The goal is a mean nearest-neighbour distance of 2.580 Å, with a tolerance of 0.010 Å. We go through 9 crystals of space group R32 one at a time and calculate the mean nearest-neighbour distance with AM05 in VASP 6.6.1. We already know the mean atomic mass of each candidate. The values follow.

| candidate | mean atomic mass (u) |
|---|---|
| Ti3W5 | 132.85 |
| TaNb2N3 | 68.13 |
| SrSc2TiO6 | 32.14 |
| SrLa2TiO6 | 50.93 |
| SrTiIn2O6 | 46.11 |
| SrTiFe2O6 | 34.32 |
| SrTiBi2O6 | 64.94 |
| Ta2NbN3 | 82.80 |
| TaNb2C3 | 67.13 |

Earlier results for crystals of space group R32 show that those with a higher mean atomic mass mostly have a larger mean nearest-neighbour distance. This guides the choice of the next candidate.

We start with SrLa2TiO6, which gives 2.086 Å.

To bring the result up toward the target, we choose a higher mean atomic mass: Ti3W5 with 132.85 u, giving 2.576 Å.

With this result, the crystal matches the target, and the search finishes.